**On the choice of strain along [001] under uniaxial stress that gives ScIn7N8 (C2/m) a desired density**

This section follows a search for the strain along [001] under uniaxial stress that gives ScIn7N8 (C2/m) a density of 7.82 g/cm³, within 0.01 g/cm³, the density being calculated with PET-OMat-S in UPET. The calculations, however, can be carried out only at the settings -3, -2, -1 and 0 %, and the answer must therefore be sought among these values.

A first calculation at 0 % yields 7.74 g/cm³. It is known that stretching a crystal usually lowers its density. With the current value too low, this fixes the side on which the search must continue, and the run with -1 % returned 7.78 g/cm³. A straight line through the last two runs reaches the target at about -2.0 %. The nearest available setting is -2 %, which gives 7.82 g/cm³. That meets the target. The setting sought is -2 %, with a result of 7.82 g/cm³, found in three runs.